Search over biaxial strain in the (100) plane for a chosen mean nearest-neighbour distance of WMo3Se3S5 (Cm)

Target: a mean nearest-neighbour distance of 2.4375 Å for WMo3Se3S5 (Cm), within 0.0008 Å. Setting varied: biaxial strain in the (100) plane. Each run is calculated with PBE+D3(BJ) in the unnamed plane-wave code. Runs are available only at the following settings: 0, +0.8, +1.6 and +2.4 %.

The first run, at 0 %, gives 2.4320 Å. The current value is too low. Since stretching a crystal usually moves its atoms apart, the next run uses +0.8 %, which gives 2.4371 Å. The target of 2.4375 Å is met within the tolerance after two runs.